### Which of the crystals that contain antimony has the wanted effective electron mass?

Task: among 12 crystals that contain antimony, find one with an effective electron mass of 0.806 mₑ, within 0.020 mₑ. Each candidate is calculated separately with PBEsol in the unnamed plane-wave code.

The table below lists the band gap of every candidate, taken from earlier calculations.

```
candidate	band gap (eV)
Cu2BiSbS4 (Pmn2_1)	0.543
BaSr3Sb2O (I4mm)	0.687
KAgSb2S4 (C2)	0.653
ZnSiSbAs (I2_12_12_1)	0.315
Al4GeSb2Te (I-42m)	0.930
BSb (zinc blende)	0.657
LaSbO3 (R3m)	3.470
SrLi2CdSb2 (Pmc2_1)	0.420
Al5Sb4As (R3m)	0.419
Al5In2Sb6As (Cm)	0.576
Cs2AgSbCl6 (Fm-3m)	1.125
BaCa3Sb2O (I4mm)	0.656
```

To pick the next candidate, we use a trend seen in earlier results for crystals that contain antimony: a larger band gap mostly comes with a larger effective electron mass.

As a first candidate, Al5In2Sb6As gives 0.067 mₑ. The result is too low, so the search moves to a larger band gap. For LaSbO3, with 3.470 eV, the value is 0.792 mₑ. At 0.792 mₑ, LaSbO3 meets the target, and the search ends after two runs.